Let me now determine at which shear strain between [010] and [100] the band gap of MgZn3O4 (Cm) equals 3.04 eV to within 0.01 eV. I calculate it with HSE06@PBE, running GPAW. The geometries used here come from an earlier relaxation with r2SCAN, which is a different method. For this question I work with the settings 0, +1.8, +3.6 and +5.4 % only, because those are the ones at which a run can be done.

My first calculation is at 0 %. It gives 3.12 eV. My first run used a setting at one end of the range, and the value came out too high. That leaves settings on one side only, so I try +1.8 % next, which gives 3.11 eV. I have not gone far enough yet, although the direction is right. At +3.6 % I get 3.08 eV. The linear estimate from the last two runs is about +6.0 %. The nearest setting I can use is +5.4 %, and there I obtain 3.04 eV. The result lies within the tolerance of the target, so I am done after four runs.